This record addresses the following question: which of 11 crystals that contain tellurium has a longitudinal speed of sound of 3.635 km/s, within 0.060 km/s? The longitudinal speed of sound is calculated for one candidate at a time with PET-OMAD-S in UPET 0.3.1. Each candidate's mean nearest-neighbour distance has already been calculated. The values are given in the table below.

```json
[
  {"candidate": "MgCd3Te2S2 (R3m)", "mean nearest-neighbour distance (Å)": 2.595},
  {"candidate": "ZnAl2Te4 (I-4)", "mean nearest-neighbour distance (Å)": 2.636},
  {"candidate": "HgSnTeS (Pmm2)", "mean nearest-neighbour distance (Å)": 2.709},
  {"candidate": "LiAlTe2 (I-42d)", "mean nearest-neighbour distance (Å)": 2.651},
  {"candidate": "Zn4TeSe2S (Cm)", "mean nearest-neighbour distance (Å)": 2.400},
  {"candidate": "Ga2HgTe4 (I-4)", "mean nearest-neighbour distance (Å)": 2.662},
  {"candidate": "MgCd2Te2S (I-4m2)", "mean nearest-neighbour distance (Å)": 2.668},
  {"candidate": "Mg4TeSe3 (P-43m)", "mean nearest-neighbour distance (Å)": 2.608},
  {"candidate": "Ge4Te3Se (R3m)", "mean nearest-neighbour distance (Å)": 2.717},
  {"candidate": "Cd4Te3S (P-43m)", "mean nearest-neighbour distance (Å)": 2.655},
  {"candidate": "Mg2Zn4Te3S3 (Cm)", "mean nearest-neighbour distance (Å)": 2.436}
]
```

The search draws on a tendency seen in earlier results for crystals that contain tellurium, where those with a larger mean nearest-neighbour distance mostly have a lower longitudinal speed of sound.

The search starts with MgCd2Te2S, which gives 3.511 km/s.

Since the result is below target, ZnAl2Te4 is chosen for its smaller mean nearest-neighbour distance of 2.636 Å. It gives 3.449 km/s.

For ZnAl2Te4, the value departed from the target against expectation, which indicates that the mean nearest-neighbour distance is not the only relevant factor. Since the result is below target, MgCd3Te2S2 is chosen for its smaller mean nearest-neighbour distance of 2.595 Å. It gives 3.670 km/s.

The result is close enough to 3.635 km/s, so this is the crystal that was looked for. The search took three runs.